Among 11 crystals of space group Cm, one with a band gap of 4.290 eV, within 0.050 eV, is sought. Calculations use PBEsol in the unnamed plane-wave code, one candidate per run.

Candidate formation energies from earlier calculations are tabulated below.

```
candidate   formation energy (eV/atom)
ZrSiGeN4                         -0.70
La2SiGeO7                        -2.91
Na2Mg2SbP                        -0.38
ScAl2In3N6                       -0.69
AlGa5As2P4                       -0.39
Al4SbAs2P                        -0.36
W5Si6Ge4                         -0.26
Al2BSb2As                         0.03
Ag2P2Te3S3                       -0.04
AlGa2InAs4                       -0.29
GeSnSb2Te5                       -0.10
```

Earlier results for crystals of space group Cm show that a higher formation energy mostly goes with a smaller band gap. This guides the choice among crystals of space group Cm.

1. Starting with AlGa2InAs4, the calculated band gap is 0.365 eV.
2. Since the value falls short of the target, La2SiGeO7 is chosen next for its lower formation energy of -2.91 eV/atom. Result: 4.267 eV.

The target of 4.290 eV is met by this crystal, and the search stops here.